**The minimum direct gap of ZnSiN2 (P3m1) as a function of biaxial strain in the (0001) plane**

To establish the biaxial strain in the (0001) plane that gives ZnSiN2 (P3m1) a minimum direct gap of 1.10 eV, within 0.02 eV, a series of PBE+D3(BJ) calculations is run in CP2K. Calculations are available only at -2, -1, 0, +1 and +2 %.

At 0 %, the starting point, the calculation gives 0.97 eV. The value is too low, and one run alone does not indicate the direction of change. A second run at +2 % is therefore made, giving 0.76 eV.

A straight line through the last two runs reaches the target at about −1.2 %. The nearest available setting lies at −1 %, where the result is 1.05 eV. The direction of the last step was correct, but its size was not sufficient. A run further on, at −2 %, yields 1.10 eV. The result meets the target of 1.10 eV within the tolerance, so the search stops after four runs.